The search seeks, among 11 crystals that contain cadmium, one with a minimum direct gap of 3.510 eV to within 0.100 eV, calculating each candidate in turn with PBEsol in GPAW. The mean nearest-neighbour distance of each candidate, known from earlier calculations, is listed below.

| candidate | mean nearest-neighbour distance (Å) |
|---|---|
| CaCdO2 (P4/mmm) | 2.3586 |
| AlCdSbS4 (I-4) | 2.3630 |
| MgCdF4 (Cmmm) | 2.0393 |
| MgCd2TeSe2 (P3m1) | 2.6296 |
| CdAs2 (I4_122) | 2.5301 |
| Zn2CdS3 (Imm2) | 2.3498 |
| MgCd2HgSe4 (Cm) | 2.6073 |
| CdZnS2 (P6_3mc) | 2.3690 |
| Cd4TeSe3 (P-43m) | 2.6593 |
| ZnCdCl4 (I-4) | 2.2982 |
| Rb2CdPbF6 (P4/mmm) | 2.4199 |

For crystals that contain cadmium, earlier results indicate that the minimum direct gap mostly falls as the mean nearest-neighbour distance rises: a larger mean nearest-neighbour distance usually means a smaller minimum direct gap. This informs the selection.

Starting with MgCdF4, the result is 4.292 eV. The value is too high. Zn2CdS3 is calculated next, because its mean nearest-neighbour distance of 2.3498 Å is larger. The result is 1.568 eV. To raise the result, ZnCdCl4, with a smaller mean nearest-neighbour distance of 2.2982 Å, is calculated next: 3.512 eV. This meets the target of 3.510 eV within the tolerance, so the crystal is the one looked for.